Finding the share of Si replaced by Ge that gives ZrPtSi2 (Pmn2_1) the right lattice parameter b

This search looks for the share of Si replaced by Ge that brings the lattice parameter b of ZrPtSi2 (Pmn2_1) to 6.290 Å, to within 0.020 Å, using PBE in Quantum ESPRESSO 7.5. Runs are available at 0, 25, 50, 75 and 100 % and at no other settings.

Starting at 75 %, the calculation returns 6.225 Å.
This result is below the target, and one run alone cannot show which way the setting should move, so the next run is made at 100 %, giving 6.286 Å.
The result sits close enough to the target to count as a hit, and the search finishes after two runs.